The target is a maximum zone-centre vibration frequency of 398.9 cm⁻¹ ± 3.0 cm⁻¹ for Al2SbAs (R3m). The share of As replaced by P is varied and each setting is evaluated with PET-OMat-S in UPET. Calculations are available only at the following settings: 0, 33.3, 66.7 and 100 %.

The first setting, 33.3 %, yields 387.9 cm⁻¹.

Since the value is too low and its dependence on the setting is unknown, a second point at 66.7 % is calculated: 397.1 cm⁻¹.

The target is met at 66.7 % with 397.1 cm⁻¹, after two runs in total.